We ask at which strain along [11-20] under uniaxial stress the volume per atom of Li2F (CdI2 type) reaches 11.706 Å³, within 0.010 Å³. We answer this with PBEsol calculations in VASP. Calculations are available only at -1.6, -0.8, 0, +0.8 and +1.6 %.

Our first run uses 0 % and returns 11.794 Å³.

The current result is too high. It is known that stretching a crystal usually gives it more volume. This points to -0.8 %, which yields 11.729 Å³.

The change moved toward the target but fell short. The next run goes further, to -1.6 %. This yields 11.664 Å³.

The search ends without a setting inside the tolerance. The target, 11.706 Å³, falls between the results of the neighbours -1.6 % and -0.8 %. Of these, -0.8 % is closer, at 11.729 Å³. A linear estimate places the target at about -1.08 %.

The runs described above are collected below in the order performed.

```
strain (%)  volume per atom (Å³)
0                         11.794
-0.8                      11.729
-1.6                      11.664
```